### Finding the biaxial strain in the (100) plane that gives Al3Ga3Sb4As2 (Cm) the mean nearest-neighbour distance we want

We want the biaxial strain in the (100) plane at which the mean nearest-neighbour distance of Al3Ga3Sb4As2 (Cm) reaches 2.521 Å, within 0.001 Å, and we find it with PBEsol calculations in GPAW. Here the calculations cover -2.4, -1.6, -0.8 and 0 % and no other settings.

We start at -2.4 % and get 2.504 Å. Right now we are too low. Here the physics helps: stretching a crystal usually moves its atoms apart. That points us to -1.6 %, which gives 2.513 Å. The linear estimate from the last two runs puts the target at about -0.89 %. So we go to -0.8 %, the nearest setting we have, which gives 2.521 Å. That falls inside the tolerance around the target, and we are done after three runs.